The aim of this search is to find the biaxial strain in the (0001) plane at which the density of BaSrTi2O6 (R3m) reaches 5.421 g/cm³, within 0.010 g/cm³. Each run is a MACE-MPA-0 calculation in MACE. No run can be made at settings other than -2.4, -1.6, -0.8 and 0 %.

At 0 %, the first calculation gives 5.353 g/cm³. So far the value is too low. It is known that stretching a crystal usually lowers its density, and this points to -0.8 % as the next setting. The run there returns 5.423 g/cm³. This value matches 5.421 g/cm³ within the tolerance, which ends the search.